Using r2SCAN+D3(BJ) in GPAW 26.7.0, I search for the strain along [11-20] under uniaxial stress at which the Fermi velocity of TaS2 (R-3m) equals 5.50 ×10⁵ m/s, within 0.02 ×10⁵ m/s. For this question, I am limited to -3, -2, -1 and 0 %.

The first run, at 0 %, gives 5.26 ×10⁵ m/s. At the extreme setting I started from, the result was too low. With just one direction left open, -1 % is next, and it gives 5.37 ×10⁵ m/s. From the last two runs, a straight line suggests about -2.2 %. I take -2 %, the nearest available setting, which gives 5.49 ×10⁵ m/s. That meets the tolerance, and the search is complete.